For Mn3Al3Ir2 (P-6m2), the question was at which strain along [0001] under uniaxial stress its mean nearest-neighbour distance would equal 2.492 Å, to within 0.003 Å. Runs with PBE in VASP 6.6.1 were made to answer it. Only the settings -2, -1, 0, +1 and +2 % were available for the runs.

At 0 %, the first run gave 2.502 Å. The value so far was too high. Since stretching a crystal usually moves its atoms apart, the next run used -2 %, which gave 2.479 Å.

A straight line through the last two runs reached the target at about -0.9 %. The nearest available setting was -1 %, which gave 2.490 Å. This met the target within the tolerance, which concluded the search.